Among 11 crystals of space group Cm, we look for one whose effective electron mass comes to 0.639 mₑ, with a tolerance of 0.020 mₑ. We compute the effective electron mass candidate by candidate, using PBE in GPAW. The calculations use crystal structures that we relax beforehand with PBEsol. Earlier calculations supply the band gap for all candidates, and I list them here.

```json
[
  {"candidate": "Al3InSbAs3", "band gap (eV)": 0.68},
  {"candidate": "Si3GeC4", "band gap (eV)": 2.29},
  {"candidate": "Zn4Be2Te2Se3S", "band gap (eV)": 1.06},
  {"candidate": "Al2In3SbAs4", "band gap (eV)": 0.34},
  {"candidate": "LuY3Si6N8O6", "band gap (eV)": 2.83},
  {"candidate": "Mg5HgTe3Se2S", "band gap (eV)": 1.44},
  {"candidate": "Si3SnC4", "band gap (eV)": 2.00},
  {"candidate": "Si3PbC4", "band gap (eV)": 1.56},
  {"candidate": "Bi3SbTe3S3", "band gap (eV)": 0.70},
  {"candidate": "Ga5InAs2P4", "band gap (eV)": 0.88},
  {"candidate": "MgZn2Cd3O6", "band gap (eV)": 0.53}
]
```

To choose the next candidate, I rely on earlier results for crystals of space group Cm: those with a larger band gap mostly have a larger effective electron mass. We begin the search with Si3PbC4. Its effective electron mass comes out as 0.471 mₑ. Because the result is too low, we move to a larger band gap and choose Si3GeC4 (2.29 eV). Its result is 0.362 mₑ. The rule of thumb fails for Si3GeC4, whose result lies further from the target. Clearly the band gap does not tell the whole story, and the search goes on. To raise the result, we look for a crystal with a larger band gap. LuY3Si6N8O6, at 2.83 eV, gives 0.629 mₑ. The search stops here, after three runs, because this crystal meets the target closely enough.